We determine the share of Si replaced by Sn for which the band gap of Si3Ge3N8 (Pm) comes to 2.212 eV, within 0.100 eV, by a sequence of calculations with PBEsol in Quantum ESPRESSO. At settings other than 0, 33.3, 66.7 and 100 %, no runs could be done.

A first run is made at 0 %. It gives 3.277 eV. At the outermost setting the first result exceeds the target. The remaining candidates all lie on one side of it, so 66.7 % follows, with the result 1.466 eV.

By a linear estimate based on the last two runs, the target lies at about 39 %. The next run is therefore at 33.3 %, with the result 2.196 eV. The result therefore agrees with the target of 2.212 eV within the tolerance, and no further run is needed.